**Finding the biaxial strain in its plane that gives TlBr (single layer) a chosen mean nearest-neighbour distance**

Which biaxial strain in its plane gives TlBr (single layer) a mean nearest-neighbour distance of 3.091 Å, within 0.005 Å? Runs with PW91 in GPAW settle it. Runs are possible only at the following settings: 0, +0.8, +1.6 and +3.2 %.

At +1.6 % the result is 3.101 Å. Too high. One point gives no direction, so the next run is at +0.8 %, with 3.113 Å. The last step moved away from the target, so the search turns to +3.2 % on the other side. It gives 3.078 Å. Between +1.6 % and +3.2 % the result crosses 3.091 Å, yet neither setting lands within the tolerance. No setting in between is available. The nearest result is 3.101 Å, from +1.6 %. Interpolating linearly gives about +2.30 %.